At which pressure does the effective hole mass of KAg2PS4 (I-42m) reach 0.39 mₑ, within 0.01 mₑ? r2SCAN+D3(BJ) calculations in GPAW are used to find out. Crystal structures were taken from earlier PBEsol relaxations. Runs are available only at 0, 2, 4 and 6 GPa.

Run 1 at 0 GPa: 0.57 mₑ.

A run at one limit of the range gave a value that is too high. The search can only move inward from there. Next comes 2 GPa, with a result of 0.48 mₑ.

From the last two runs, a straight line places the target at roughly 4.0 GPa, so the nearest available setting, 4 GPa, is run next and gives 0.42 mₑ.

The change was in the right direction but too small. Going further, to 6 GPa, gives 0.39 mₑ.

This meets the target of 0.39 mₑ within the allowed deviation. No further runs are needed.